Suppose we need SrCl2 (fluorite) with a band gap of 6.599 eV, within 0.006 eV. Which thickness of a film with (111) faces achieves this? Calculations with HSE06@PBE in GPAW will tell. All geometries come from an earlier relaxation with PBEsol. Calculations are available only at the following settings: 4, 8, 12 and 16 Å.

The first run, at 4 Å, gives 6.367 eV. Our first choice was an extreme setting, and it produced a value that is too low. Only one side of the range is left to search. Running 12 Å gives 6.598 eV. This is within the tolerance, so the search ends.